We want to find the share of Ir replaced by Ag at which ScIr (CsCl type) has a lattice parameter a of 3.2984 Å, give or take 0.0100 Å. To get there, we run PET-OMAD-S in UPET 0.3.1. Keep in mind that the choices are 0, 33.3, 66.7 and 100 %. We can't do a run at any other setting.

The first run, at 0 %, gives 3.1884 Å. Too low on the first try, and that was at the end of the range, so there is nothing further in that direction. We go to 33.3 %, which comes out at 3.2412 Å.

A straight line through the last two runs hits the target at about 69 %. The nearest setting we can use is 66.7 %, which gives 3.3026 Å. This is close enough to 3.2984 Å, within the tolerance, so the search is done after three runs.